The question addressed here is what pressure gives GaAl3N4 (Pm-3m) a volume per atom of 8.368 Å³, to within 0.030 Å³. Each step is a calculation with revPBE, carried out in VASP. The available settings are limited to 0, 4, 8 and 16 GPa.

A first calculation at 8 GPa returns 8.610 Å³.

It is known that pressure lowers the volume per atom. As the value at this point was too high, 16 GPa was chosen next and returned 8.369 Å³. As this is close enough to the target of 8.368 Å³, no further runs were needed.